This search looked among 12 films that contain silicon for one with an ionisation energy of 5.01 eV, within 0.10 eV. Candidates were calculated one after another using SCAN in VASP. Relaxed structures were taken from prior r2SCAN calculations. Before the search, the band gap of each candidate was already known from earlier calculations:

```
candidate,crystal structure,film,band gap (eV)
GeSiC2(100),P-4m2,"11.0 Å, H-capped",2.185
Si4GeSn(11-20),P3m1,"8.1 Å, H-capped",1.422
Si3Ge(010),Pmc2_1,"20.1 Å, H-capped",0.793
ZrSiGe2O8(100),Cmmm,9.3 Å,1.407
Si2N2O(110),Cmc2_1,18.9 Å,4.273
SiO2(110),rutile,14.8 Å,4.648
Si3Sn(100),P2/m,"5.7 Å, H-capped",1.487
SiGe(100),Ama2,"9.8 Å, H-capped",1.207
Al2SiGeO7(010),Cm,11.8 Å,3.564
SiGeO4(100),Cmmm,15.2 Å,3.456
ZrSiSe(100),P4/nmm,7.2 Å,0.211
SiSn(010),Imm2,"11.1 Å, H-capped",0.926
```

In earlier results for films that contain silicon, those with a larger band gap mostly also had a higher ionisation energy, and this trend guided the search. First, SiO2(110) was calculated, giving 8.28 eV. This was too high, so a crystal with a smaller band gap came next: Si3Sn(100), with a band gap of 1.487 eV. It gave 4.99 eV. The value was within the tolerance, so this crystal was taken as the result of the search.